The task was to find which of 10 crystals that contain nickel has a formation energy of -0.1917 eV/atom, within 0.0200 eV/atom. The formation energy was calculated for one candidate at a time with optB88-vdW in SIESTA. The mean nearest-neighbour distance of each candidate was already known from earlier calculations and is listed below.

| candidate | structure | mean nearest-neighbour distance (Å) |
|---|---|---|
| NiPdSi2 | Pmmn | 2.4021 |
| FeCo2Ni | P4/mmm | 2.4895 |
| Ni2Pd4GeSn2 | Pm | 2.5107 |
| CoNiRu2 | Cm | 2.5433 |
| NiSi | Pnma | 2.2999 |
| Ga2NiSnO6 | P-6m2 | 1.9964 |
| NiPdPtSi6 | Imm2 | 2.4246 |
| NiBi | NiAs type | 2.6854 |
| Ni2P2Se3S3 | R3 | 2.2345 |
| Ni3PtSi2Ge2 | Pm | 2.3589 |

The choice was guided by earlier results for crystals that contain nickel, among which a larger mean nearest-neighbour distance mostly went with a higher formation energy.

1. Run one was done for CoNiRu2 and gave 0.1332 eV/atom.
2. Too high. The next candidate, NiPdSi2, had a smaller mean nearest-neighbour distance (2.4021 Å) and gave -0.3181 eV/atom.
3. A linear estimate from the last two results placed the target near a mean nearest-neighbour distance of 2.4416 Å. The closest remaining candidate, NiPdPtSi6 at 2.4246 Å, returned -0.1881 eV/atom.

The requirement was met, and no further crystals were examined.